## InBN2 (Cm) with the strain along [010] under uniaxial stress varied to match a required volume per atom

For InBN2 (Cm), the question was which strain along [010] under uniaxial stress would bring the volume per atom to 11.46 Å³, within 0.01 Å³. Runs with PBEsol in VASP were made to settle it. The available settings were 0, +1, +2 and +3 %, and no calculations were made between or beyond them.

Starting at +2 %, we found 11.40 Å³.

The result so far was too low. Since stretching a crystal usually gives it more volume, the next run used +3 %, which gave 11.46 Å³.

This was within the tolerance of the target, and the search ended after two runs.